This search covers 14 crystals that contain palladium. The target volume per atom is 13.95 Å³, within 0.30 Å³. Candidates are calculated one after the other with r2SCAN in the unnamed code.

For every candidate, the mean atomic mass is known in advance. It is listed below.

```
candidate            mean atomic mass (u)
AgHgPd2 (C2/m)                        130
Pd5PtC2 (C2)                           94
Fe2CoPd2 (I4mm)                        77
MnPd3 (Cu3Au type)                     94
AuPd2SnSb (P3m1)                      130
NiPdSiGe (Pmn2_1)                      66
TaNbPd2 (Pmma)                        122
In2Au2Pd (P-3m1)                      146
AlPd (R-3m)                            67
Cu2PdSn (P-6m2)                        88
Ni2AuPdSn2 (P4/nmm)                   110
GaNiPdAs (Pmn2_1)                      77
PdSiGe (I-4m2)                         69
VPd2 (Immm)                            88
```

Guide for the search: in earlier results for crystals that contain palladium, the volume per atom is mostly larger where the mean atomic mass is higher. The first candidate, AgHgPd2, gives 16.80 Å³. This is too high. The next choice is MnPd3, whose mean atomic mass is lower, at 94 u. It gives 14.85 Å³. The result is too high. Next is a crystal with a lower mean atomic mass: Cu2PdSn, with 88 u. It gives 16.74 Å³. The result for Cu2PdSn moved away from the target. This goes against the rule of thumb. So the mean atomic mass is not all that counts. The search goes on. Since the result lies above the target, a crystal with a lower mean atomic mass is taken next: NiPdSiGe, at 66 u, which gives 14.08 Å³. This is the crystal we were looking for. No further candidate is needed.